Here are 11 films with (100) faces that contain nitrogen. We want one whose electron affinity comes to 4.763 eV, within 0.090 eV. Candidates are calculated one after another with PBEsol in GPAW. These calculations start from structures relaxed with PBE.

For each candidate, the band gap comes from earlier calculations. They are listed below.

```
candidate       crystal structure                     film  band gap (eV)
GaIn2N3(100)               Cmc2_1                   10.4 Å          0.504
AlIn2N3(100)                    –  10 Å, In at the surface          0.769
SrSnN2(100)                P4/nmm                    8.0 Å          0.158
ZnGeN2(100)                Pna2_1                    8.3 Å          1.106
GaAlN2(100)                Pmn2_1                    9.5 Å          2.334
AlInSbN3(100)                   –  10 Å, Sb at the surface          1.832
ScAlInN3(100)                   –  10 Å, Sc at the surface          1.426
Y2Si3N4O3(100)            P-42_1m                    3.8 Å          2.584
LiNO2(100)                   Imm2                    9.9 Å          2.574
GaInN2(100)                Pmn2_1                   10.2 Å          0.771
AlGaInN3(100)                   –  10 Å, Ga at the surface          1.030
```

Past calculations on films with (100) faces that contain nitrogen point to a trend. A larger band gap mostly comes with a smaller electron affinity. This guides the choice of candidates. First up is ZnGeN2(100), with a result of 4.491 eV. The result falls short. We turn to a crystal with a smaller band gap: GaInN2(100), at 0.771 eV. Its result is 4.778 eV. The result falls within the tolerance. This is the crystal the search set out to find.